At which thickness of a film with (001) faces does the band gap of NaCl (rock salt) reach 5.150 eV, within 0.004 eV? Calculations with PBEsol in FLEUR answer this. The geometries come from an earlier relaxation with r2SCAN. Calculations are available only at 5.6, 8.4, 11.2 and 14 Å.

The first run, at 14 Å, gives 5.069 eV. A result that is too low at an extreme setting leaves settings on one side only. The search therefore continued with 11.2 Å. This run gave 5.071 eV. The step went in the right direction but fell short. At 8.4 Å, further along, the value is 5.091 eV. The value moved toward the target but did not reach it. So 5.6 Å is tried next. It gives 5.149 eV. This is close enough to the target. The search took four runs in all.

Each run described above is listed below. The rows follow the order of the runs.

```
thickness (Å)  band gap (eV)
14                     5.069
11.2                   5.071
8.4                    5.091
5.6                    5.149
```